Setting the band gap of BeO (wurtzite) through the choice of isotropic strain

Which isotropic strain gives BeO (wurtzite) a band gap of 8.2 eV, within 0.2 eV? Runs with PBE in the unnamed code settle it. The available settings are -5.68, -2.21, 0, +2.78 and +3.99 %, and no others.

The first run, at 0 %, gives 7.5 eV.

The value falls short of the target. To find the direction, a second run is made at −5.68 %. It gives 9.3 eV.

From a straight line through the last two points, the target lies at about −2.2 %. At −2.21 %, the nearest available setting, the run gives 8.2 eV.

That meets the target 8.2 eV within the tolerance. Search complete after three runs.